Which of 12 crystals that contain indium has a volume per atom of 11.862 Å³, within 0.600 Å³? We calculate the volume per atom for one candidate at a time, with revPBE in GPAW 26.7.0. The table below gives the mean atomic mass of each candidate, which is known in advance.

| candidate | structure | mean atomic mass (u) |
|---|---|---|
| InBP2 | P3m1 | 47 |
| AlGaInN3 | Imm2 | 42 |
| Ga5InAsP5 | P3m1 | 58 |
| AlGa2InO6 | R3 | 38 |
| AlInO3 | R3c | 38 |
| ScAl2InO6 | R3 | 31 |
| Al2InAs3 | P3m1 | 66 |
| ScGaIn2O6 | R3 | 44 |
| GaInAs2 | P-4m2 | 84 |
| InP | zinc blende | 73 |
| In2HgS4 | spinel | 80 |
| GaInN2 | R-3m | 53 |

A rule of thumb guides the next pick. In earlier results for crystals that contain indium, those with a higher mean atomic mass mostly have a larger volume per atom.

Ga5InAsP5 comes first. It gives 22.955 Å³.

The result is above the target. We turn to a crystal with a lower mean atomic mass: ScAl2InO6, at 31 u. Its result is 10.526 Å³.

That falls short. Next is AlGa2InO6, whose mean atomic mass is higher at 38 u. The calculation yields 10.671 Å³.

The result is below the target. We turn to a crystal with a higher mean atomic mass: ScGaIn2O6, at 44 u. Its result is 12.240 Å³.

This crystal is the one that was sought, and the search stops.